Using GPAW 26.7.0 with GLLB-SC, we search for the shear strain between [11-20] and [0001] at which Al3As2P (P3m1) has a band gap of 2.23 eV, to within 0.01 eV. The geometries used here come from an earlier relaxation with PBE. Runs can be done at 0, +1.5, +3 and +4.5 %, but not at any setting in between or beyond.

At +1.5 %, the first result is 2.43 eV.

We are above the target, and with only one run we cannot say which way to go. Trying +4.5 % gives 2.23 eV.

That is close enough to the target of 2.23 eV, so the search ends after two runs.